We have 13 crystals that contain antimony. We want one whose minimum direct gap is 0.29 eV, give or take 0.06 eV. Candidates are calculated one by one with LAK in VASP. Structural relaxation was done first, with LDA, not with the method used for the values here. The known values of mean atomic mass for the candidates are as follows.

| candidate | structure | mean atomic mass (u) |
|---|---|---|
| GaAlSb2 | P3m1 | 85 |
| AlGa2InSb4 | Cm | 96 |
| Ta2VSbO10 | Pm | 50 |
| Bi3SbTe5Se | Cm | 147 |
| Al2InSb2As | I-4m2 | 81 |
| Ga7InSb8 | P3m1 | 99 |
| Al3In3Sb5P | P3m1 | 89 |
| IrSbS | Pmn2_1 | 115 |
| LiLaSb2O7 | I-4m2 | 46 |
| K3Sb | Fm-3m | 60 |
| Li3Sb | P6_3/mmc | 36 |
| AlGa3Sb4 | R3m | 90 |
| Al3Ga3Sb5P | P3m1 | 77 |

Earlier work on crystals that contain antimony helps here. In those crystals, the minimum direct gap mostly falls as the mean atomic mass rises. So we pick candidates accordingly.

The first candidate is K3Sb. Its minimum direct gap comes out at 1.86 eV.

A higher mean atomic mass should bring the value down. So we try IrSbS, at 115 u. The result is 1.46 eV.

That is too high. So we pick a crystal with a higher mean atomic mass: Bi3SbTe5Se, whose mean atomic mass is 147 u. It gives 0.30 eV.

That matches 0.29 eV. The search ends after three runs.